### Films that contain silicon screened for a given work function

The task was to find which of 8 films that contain silicon had a work function of 4.85 eV, within 0.04 eV. The work function was calculated with PBE in CP2K 2026.2 for one candidate at a time. For each candidate, the mean nearest-neighbour distance was available from previous calculations. These values are listed here.

| candidate | crystal structure | film | mean nearest-neighbour distance (Å) |
|---|---|---|---|
| WSi2(0001) | P6_422 | 8.9 Å | 2.496 |
| HfTiSi2(010) | Pmn2_1 | 19.9 Å | 2.518 |
| Ga4Si3Ge3Sn2(010) | – | 8 Å, Ga at the surface | 2.588 |
| NiPtSi2(100) | Pmn2_1 | 7.0 Å | 2.329 |
| VCoSi(010) | Pnma | 5.3 Å | 2.297 |
| Ni2IrRuSi4(110) | – | 8 Å, Ir at the surface | 2.460 |
| Zr2TiTaSi4(100) | – | 7 Å, Ta at the surface | 2.516 |
| PdPtSi2(010) | Pmn2_1 | 11.1 Å | 2.435 |

We used a trend seen in earlier results for films that contain silicon: a larger mean nearest-neighbour distance mostly went with a smaller work function.

The calculation for the first candidate, Ga4Si3Ge3Sn2(010), gave 4.08 eV.

The value fell short of the target, so the search turned to a crystal with a smaller mean nearest-neighbour distance, WSi2(0001) at 2.496 Å. The result was 4.48 eV.

From the last two results, a linear estimate pointed to a mean nearest-neighbour distance of about 2.411 Å. Among the remaining candidates, PdPtSi2(010) was closest, with 2.435 Å, and its result was 4.80 eV.

Since the value was too low, the next candidate had a smaller mean nearest-neighbour distance. This was NiPtSi2(100), with a mean nearest-neighbour distance of 2.329 Å, and it gave 4.88 eV.

This was the crystal we had been looking for, and the search ended there.